The task is to find, among 10 crystals that contain cadmium, a crystal with an effective electron mass of 0.08 mₑ, within 0.01 mₑ. The effective electron mass is computed for one candidate after another, using LDA in GPAW. We already know the band gap for every candidate from earlier calculations. They are collected in the following table.

```
candidate             structure  band gap (eV)
Zn8Cd2Te5Se4S                Pm            0.4
ZnCdSb3I                     Cc            0.9
BeCd2Se3                  I-4m2            1.0
Mg3Zn2Cd3S8                  Pm            1.8
ScCdS2Cl                   P2/m            0.8
Li2CdSnS4                 I-42m            1.8
RbCdF3         cubic perovskite            2.9
CaCdSi2O6                  C2/c            3.7
InCdS2Cl                   P2/m            0.6
BeCdSeS                     R3m            1.9
```

Among crystals that contain cadmium, a larger band gap mostly goes with a larger effective electron mass. This is known from earlier results. It helps us choose the next candidate.

A first calculation for ZnCdSb3I yields an effective electron mass of 0.21 mₑ. Too high. Next comes Zn8Cd2Te5Se4S, with a smaller band gap of 0.4 eV. It yields 0.08 mₑ. This lies within the tolerance. The search therefore stops at this crystal.